# Determination of the pressure at which MgSiO3 (Cm) attains a specified mean nearest-neighbour distance

The aim is a mean nearest-neighbour distance of 1.728 Å (tolerance 0.001 Å) for MgSiO3 (Cm), to be reached by adjusting the pressure. All runs are carried out with VASP at the PBEsol level. The available settings are restricted to 0, 2.5, 5 and 10 GPa.

The initial run is carried out at 0 GPa and gives 1.744 Å.

A value that is too high has been obtained up to this point. Given that pressure usually brings the atoms closer together, the next run is made at 5 GPa. The result is 1.736 Å.

The last two runs, joined by a straight line, put the target at roughly 10.0 GPa. The run is made at 10 GPa, the nearest available setting, and gives 1.727 Å.

The target of 1.728 Å is thus reached within the tolerance, and the search ends here.

In the table below, each run is given in the order in which it was performed.

| pressure (GPa) | mean nearest-neighbour distance (Å) |
|---|---|
| 0 | 1.744 |
| 5 | 1.736 |
| 10 | 1.727 |